**Tuning the volume per atom of Al2O3 (Pna2_1) by biaxial strain in the (010) plane**

Aim of this experiment: find the biaxial strain in the (010) plane that brings the volume per atom of Al2O3 (Pna2_1) to 8.68 Å³ (tolerance 0.02 Å³). Method: rigid-ion Morse, as implemented in LAMMPS. No settings other than -2.4, -1.2, 0, +1.2 and +2.4 % can be used for a run.

Run 1 is made at +1.2 %. Result: 8.79 Å³. Known from physics: stretching a crystal usually gives it more volume. With the current value too high, the search moves to 0 % and obtains 8.67 Å³. With this, the target of 8.68 Å³ is met within the tolerance, and the search stops. An interpolation between the runs places the exact value of 8.68 Å³ at about +0.10 %.